The goal is to find the thickness of a film with (100) faces at which the work function of MgNi2P (Pnma) comes to 3.615 eV, give or take 0.005 eV. The tool for this is PBE, run in CP2K 2026.2. The geometries used here were relaxed in advance with PBEsol. The calculations could be run only at 6.4, 9.6, 12.8 and 16 Å.

We start at 12.8 Å. The result is 3.526 eV.

Too low, then. One point alone does not reveal the direction, so the next run is at 6.4 Å. It returns 3.616 eV.

It lies within the tolerance of the target. No further run is needed.